### Control of the minimum direct gap of BaSrPt2O6 (P-6m2) by pressure

The target is a minimum direct gap of 3.482 eV ± 0.007 eV for BaSrPt2O6 (P-6m2). The required pressure is found from HSE03 runs in VASP. Geometries come from an earlier relaxation with r2SCAN. Calculations are available only at 0, 2.5, 5 and 7.5 GPa.

Starting at 0 GPa gives 3.422 eV. An end setting was tried first, and its result fell below the target. Settings on one side are left, so 2.5 GPa is run next, yielding 3.462 eV.

The direction is right, the step too small. At 5 GPa, further on, the result is 3.497 eV. The neighbouring settings 2.5 GPa and 5 GPa bracket the target of 3.482 eV, but neither result is within tolerance. The closest is 5 GPa, with 3.497 eV. Linear interpolation between the two reaches the target at about 3.9 GPa.